## Finding a target band gap in crystals that contain zirconium

The task is to find, among 11 crystals that contain zirconium, a crystal with a band gap of 3.6 eV, give or take 0.1 eV. We compute the candidates one by one with LDA in GPAW. The structures were relaxed beforehand with PBE.

We already have the mean atomic mass for each crystal, listed below.

| candidate | structure | mean atomic mass (u) |
|---|---|---|
| SrCaZrHfO6 | I-4 | 49.3 |
| Zr2TiPb3O9 | Amm2 | 66.4 |
| Zr4Hf3In | Pmm2 | 126.9 |
| ZrO2 | P4_2/mnm | 41.1 |
| Sr2ZrNbO6 | P4/mmm | 45.5 |
| Ba2ZrTiO6 | Fm-3m | 51.0 |
| Y2ZrHfO7 | Imma | 50.9 |
| YZr2V | P3m1 | 80.6 |
| SrCaZr2O6 | I-42m | 40.6 |
| KZr2BiSe6 | P4/mmm | 90.4 |
| Zr2Hf2NbN5 | C2/m | 70.2 |

For crystals that contain zirconium, those with a higher mean atomic mass mostly have a smaller band gap. We use this to choose the next candidate.

For YZr2V, the first candidate, the band gap is 0.0 eV.

That falls short. A lower mean atomic mass should help, so we take SrCaZr2O6 with 40.6 u. It yields 3.7 eV.

This crystal is the one we were looking for.